Finding the strain along [010] under uniaxial stress at which Al2GaSb3 (Imm2) reaches a target mean nearest-neighbour distance

Which strain along [010] under uniaxial stress gives Al2GaSb3 (Imm2) a mean nearest-neighbour distance of 2.6787 Å, allowing 0.0010 Å? The answer comes from calculations with PBE, run in VASP. Runs can only be done at -2, -1, 0, +1 and +2 %. Nothing in between is available.

Starting at 0 %, the calculation returns 2.6942 Å.

So far the result is too high. It is known that stretching a crystal usually moves its atoms apart. This points to -2 % as the next setting, and it gives 2.6782 Å.

That is close enough to the target of 2.6787 Å, so the search stops here after two runs.